Among 8 films that contain oxygen, a crystal is sought with an ionisation energy of 5.929 eV, within a tolerance of 0.050 eV. The ionisation energy of each candidate is calculated in turn with PBE+D3, using CP2K 2026.2. The structures used here are those obtained from a previous relaxation with PBEsol.

The band gap of each candidate is known from earlier calculations and is listed below.

| candidate | crystal structure | film | band gap (eV) |
|---|---|---|---|
| BaPbO3(100) | I4/mcm | 6.0 Å | 0.829 |
| AlGaO3(100) | C2/m | 17.5 Å | 3.175 |
| Si6Sb2N4O3(010) | – | 8 Å, Sb at the surface | 1.364 |
| SnPbOF2(100) | Pmmn | 15.9 Å | 2.448 |
| SiO2(100) | I4_1/amd | 5.3 Å | 3.971 |
| CdSnO3(0001) | R-3 | 5.0 Å | 2.103 |
| Cd2SnO4(010) | Pbam | 10.0 Å | 0.723 |
| SiGeO4(010) | Pc | 10.2 Å | 3.566 |

Earlier results for films that contain oxygen show that those with a larger band gap mostly have a higher ionisation energy, and this guides the choice of candidates. BaPbO3(100) is calculated first and gives 5.505 eV. The result lies below the target. A candidate with a larger band gap is therefore selected, namely Si6Sb2N4O3(010), at 1.364 eV, and its calculation yields 4.032 eV. Contrary to the rule of thumb, the calculation for Si6Sb2N4O3(010) moves the result away from the target, so factors other than the band gap must play a part. The search continues. Since the value falls short of the target, the next candidate should have a larger band gap. The choice falls on SiGeO4(010) (3.566 eV), which gives 8.038 eV. A linear estimate from the last two results suggests a band gap of roughly 2.407 eV. Among the candidates left, SnPbOF2(100) (2.448 eV) is nearest, and its calculation yields 5.929 eV. With this value, the crystal meets the target of 5.929 eV and the search is complete after four runs.